## Finding the share of Pt replaced by Au that gives Pt (fcc) its target longitudinal speed of sound

This part of the work searches over share of Pt replaced by Au for Pt (fcc) until its longitudinal speed of sound matches 3.07 km/s to within 0.04 km/s, using PET-OMAD-S calculations in UPET 0.3.1. For now, the set of settings we can run is limited to 0, 25, 50, 75 and 100 %.

Starting from 0 %, we get 3.83 km/s. A value that is too high from the very end of the range narrows things down to one side. Our next run therefore used 50 %, and it returned 3.58 km/s.

We are heading the right way and need to go further, so the next run is at 100 %. It comes out at 3.09 km/s. This meets the target: 100 % gives 3.09 km/s, after three runs.